### Finding the biaxial strain in the (001) plane that gives LaMn2Ge2 (I4/mmm) a chosen volume per atom

The volume per atom of LaMn2Ge2 (I4/mmm) is to be brought to 18.07 Å³, within 0.03 Å³, by a suitable choice of biaxial strain in the (001) plane. The calculations use PBE in GPAW. Only the settings -4.5, -3, -1.5 and 0 % are available for runs.

The search starts at 0 %, with a result of 18.30 Å³. It is known that stretching a crystal usually gives it more volume. As the value obtained so far is too high, the search moves to -3 %, and the result there is 17.87 Å³.

The last two results, joined by a straight line, reach the target at about -1.6 %. A run at -1.5 %, the nearest setting, gives 18.07 Å³. This meets the target of 18.07 Å³ within the tolerance, and no further runs are needed.